The task is to pick out, among 12 crystals that contain copper, one with a mean nearest-neighbour distance of 2.71 Å, within 0.03 Å. Each candidate is calculated in turn with r2SCAN in the unnamed plane-wave code.

For every candidate, the mean atomic mass is known in advance and given in the following table.

```
candidate      structure  mean atomic mass (u)
TlCuTe2            I-42d                130.78
In4Ni6CuPd          Pmm2                 81.78
Na3LiCu4O4          Imm2                 32.84
NbAlCuAg            P4mm                 72.83
CuPt2Mo2            I4mm                129.12
CuPt3         Cu3Au type                162.20
Al2NiCu           P4/mmm                 44.05
Ga2CuAgTe3Se          Cm                 96.58
TaCu3SeS3            R3m                 68.34
CdCuAgSiTe4          I-4                102.79
Cu3Si2GeP6            C2                 42.11
MgCuO2              Amm2                 29.96
```

In earlier calculations on crystals that contain copper, a higher mean atomic mass has mostly been accompanied by a larger mean nearest-neighbour distance, which gives the search a sensible direction.

For In4Ni6CuPd, the first crystal tried, the result is 2.49 Å. Being too low, the result points towards a higher mean atomic mass, so CuPt2Mo2 is tried next. Its mean atomic mass is 129.12 u, and it yields 2.69 Å. That falls inside the tolerance, so this is the crystal the search set out to find.